Among 11 crystals that contain selenium, one with a minimum direct gap of 0.9 eV, within 0.1 eV, is sought. Calculations use HSE06@PBE in GPAW, for one candidate at a time. The crystal structures had been relaxed with r2SCAN before these calculations. The mean atomic mass of each candidate is already known. The table lists it.

<table>
<tr><th>candidate</th><th>mean atomic mass (u)</th></tr>
<tr><td>K3SeF (Pm-3m)</td><td>43</td></tr>
<tr><td>Ge2Sb2Te4Se (Cm)</td><td>109</td></tr>
<tr><td>Cd4Te3Se (I-42m)</td><td>114</td></tr>
<tr><td>SrSe (rock salt)</td><td>83</td></tr>
<tr><td>Mg2SeS (P4/mmm)</td><td>40</td></tr>
<tr><td>Ag2SeBr6 (Fm-3m)</td><td>86</td></tr>
<tr><td>Cd5HgSe3S3 (P3m1)</td><td>91</td></tr>
<tr><td>SiGeSn2Se4S4 (C2)</td><td>65</td></tr>
<tr><td>WSe3 (P4/ncc)</td><td>105</td></tr>
<tr><td>Cd4TeSe2S (Pmm2)</td><td>96</td></tr>
<tr><td>Cs3AuSe (P6_3/mmc)</td><td>135</td></tr>
</table>

Earlier results for crystals that contain selenium show that those with a higher mean atomic mass mostly have a smaller minimum direct gap. This guides the choice of candidate. Cd4TeSe2S is calculated first. It gives 1.1 eV. This lies above the target. We therefore try WSe3, whose mean atomic mass is higher, at 105 u. Its result is 0.9 eV. This is the crystal that was looked for. The search took two runs.